For SiGeO4 (C2), we look for the strain along [001] under uniaxial stress at which the minimum direct gap comes to 4.492 eV, allowing 0.008 eV either way. We use PBE in GPAW for each calculation. Keep in mind that the structures were first relaxed with r2SCAN, and only then were the values calculated with another method. One practical point before we go on: calculations can be done only at 0, +1.5, +3 and +4.5 %.

Our first run is at 0 %. It gives 4.456 eV.

Here is what we know so far: the first run used the end of the range, and its value is too low. The remaining settings all lie on one side of it. Trying +1.5 % next, we get 4.468 eV.

A straight line through the last two runs reaches the target at about +4.5 %. The nearest setting available is +4.5 %, and it gives 4.592 eV.

Since the results at +1.5 % and +4.5 % are on either side of the target, we pick +3 %, between the two. This gives 4.506 eV.

The settings +1.5 % and +3 % are neighbours, and the target of 4.492 eV lies between their results, but neither result is within the tolerance. The closest is +3 %, with 4.506 eV. A straight line between the two results reaches the target at about +2.4 %.

For an overview, the following table collects all the runs in the order they were carried out.

```
strain (%)  minimum direct gap (eV)
0                             4.456
1.5                           4.468
4.5                           4.592
3                             4.506
```